The question is at which biaxial strain in the (001) plane the strain normal to the plane of LaMnO3 (Pnma) reaches -0.80 %, within 0.10 %. I answered it with SevenNet-l3i5 calculations in SevenNet 0.13.0. You can't pick an arbitrary value here. Runs are possible only at -1.6, -0.8, +0.8 and +1.6 %.

The run at +1.6 % is the starting point, and it yields -1.50 %. The value so far is too low. Since a crystal that is stretched in a plane usually gets thinner across it, the next setting to try is -0.8 %, and that gives 0.75 %. A straight line through the last two runs reaches the target at about +0.85 %. The nearest available setting is +0.8 %, which gives -0.74 %. That meets the target within the tolerance, and the search ends here.

Here is the full list of runs, in the order I ran them:

| strain (%) | normal strain (%) |
|---|---|
| 1.6 | -1.50 |
| -0.8 | 0.75 |
| 0.8 | -0.74 |